**Formation energy as a selection criterion for crystals of space group Imma that contain fluorine**

This entry seeks a crystal with a formation energy of -2.428 eV/atom, within 0.040 eV/atom, among 16 crystals of space group Imma that contain fluorine. Each candidate is calculated in turn with PBE+U, using VASP. The mean atomic mass of each candidate is already known and is listed below.

| candidate | mean atomic mass (u) |
|---|---|
| InFeCu2F7 | 39.16 |
| KAlCoF6 | 26.56 |
| CsAlCoF6 | 36.98 |
| RbCrNiF6 | 34.46 |
| VMnAg2F7 | 41.33 |
| RbAlCoF6 | 31.71 |
| CsNiPtF6 | 55.63 |
| GaCoAg2F7 | 43.40 |
| CsScCoF6 | 38.98 |
| CsFeHgF6 | 55.93 |
| KCoPdF5 | 37.43 |
| KCoCuF5 | 32.07 |
| NaCaNi2F7 | 28.49 |
| K2AlCoF7 | 27.01 |
| CsCdFeF6 | 46.13 |
| CsVZnF6 | 40.36 |

Within crystals of space group Imma that contain fluorine, earlier work shows that a higher formation energy is mostly found together with a higher mean atomic mass, and candidates are chosen accordingly.

K2AlCoF7 is taken first. Its formation energy is -3.223 eV/atom.

The result falls short of the target. The next candidate is therefore VMnAg2F7, whose mean atomic mass is higher at 41.33 u, and it yields -2.433 eV/atom.

The result falls within the tolerance of the target, so this is the crystal being sought.